Which strain along [100] under uniaxial stress gives MnSn2 (I4/mcm) the wanted volume per atom

I looked for the strain along [100] under uniaxial stress at which the volume per atom of MnSn2 (I4/mcm) comes to 19.86 Å³, within 0.01 Å³, using PBE in GPAW. We can only run the calculations at -1, -0.5, 0, +0.5 and +1 %.

The first run, at 0 %, gives 19.72 Å³. The value so far is too low. Since stretching a crystal usually gives it more volume, the next run was +0.5 %, which gave 19.79 Å³. A linear estimate through the last two runs gives about +1.00 %. +1 % is the nearest setting there, with 19.87 Å³. The result is within the tolerance. The search is finished after three runs.